Among 10 crystals of space group P-6m2, we look for one with a maximum zone-centre phonon frequency without LO shift of 636 cm⁻¹ ± 20 cm⁻¹. Candidates are calculated one by one with r2SCAN in the unnamed code. From earlier calculations, the candidates have the following mean nearest-neighbour distances:

<table>
<tr><th>candidate</th><th>mean nearest-neighbour distance (Å)</th></tr>
<tr><td>HfAlW</td><td>2.7270</td></tr>
<tr><td>Ni3Cu3Sn2</td><td>2.5686</td></tr>
<tr><td>Nb2AsP</td><td>2.5660</td></tr>
<tr><td>TiAl2Rh</td><td>2.6094</td></tr>
<tr><td>InCu2Sn</td><td>2.5988</td></tr>
<tr><td>TiNb2CN2</td><td>2.1976</td></tr>
<tr><td>CaLiSn</td><td>2.9791</td></tr>
<tr><td>LaLuO3</td><td>2.2982</td></tr>
<tr><td>CaLiGa</td><td>2.9272</td></tr>
<tr><td>TaPbSe2</td><td>2.7087</td></tr>
</table>

In earlier results on crystals of space group P-6m2, the maximum zone-centre phonon frequency without LO shift was mostly lower for those with a larger mean nearest-neighbour distance. This trend guides the choice.

The search starts with Ni3Cu3Sn2, which yields 246 cm⁻¹.

This is too low, so the next candidate has a smaller mean nearest-neighbour distance: TiNb2CN2, at 2.1976 Å. It gives 651 cm⁻¹.

With this result, the crystal fits the target of 636 cm⁻¹, and no further candidates are needed. The search took two runs.